## Choosing the biaxial strain in the (001) plane that gives Si (diamond) a wanted maximum zone-centre phonon frequency without LO shift

At which biaxial strain in the (001) plane does the maximum zone-centre phonon frequency without LO shift of Si (diamond) come to 493.57 cm⁻¹, within 2.00 cm⁻¹? This is answered with calculations in the unnamed code, using PBEsol. The available settings are limited to 0, +1, +2 and +3 %.

At 0 %, the first run gives 508.48 cm⁻¹. With the starting setting at the edge of what is available and its result above the target, the search can only proceed in one direction. It moves to +1 %, where the calculation returns 503.04 cm⁻¹. By a linear estimate, the target lies at about +2.7 %. We take the nearest available setting, +3 %. The result is 489.24 cm⁻¹. A linear estimate from the last two runs puts the target near +2.4 %. The closest setting that can be used is +2 %. The run there gives 497.20 cm⁻¹. Between +2 % and +3 % the result passes the target of 493.57 cm⁻¹. Neither of these neighbouring settings lands within the tolerance. There is no further setting between them. The closest is +2 %, giving 497.20 cm⁻¹. Linear interpolation places the target at about +2.5 %.